# Search for the strain along [11-20] under uniaxial stress that gives KNbO3 (R3m) the wanted minimum direct gap

Using FLEUR with PBE, a series of runs for KNbO3 (R3m) was made to locate the strain along [11-20] under uniaxial stress that gives a minimum direct gap of 2.760 eV to within 0.030 eV. At -2.4, -1.6, -0.8 and 0 %, and at no other setting, runs could be performed.

Starting at −0.8 %, the calculation yields 3.196 eV. With the result too high and no direction yet known, a second calculation at −1.6 % gives 2.977 eV. The linear estimate based on the last two runs is about −2.39 %. Running at the nearest available setting, −2.4 %, yields 2.762 eV. The result meets the target of 2.760 eV within the tolerance, which ends the search.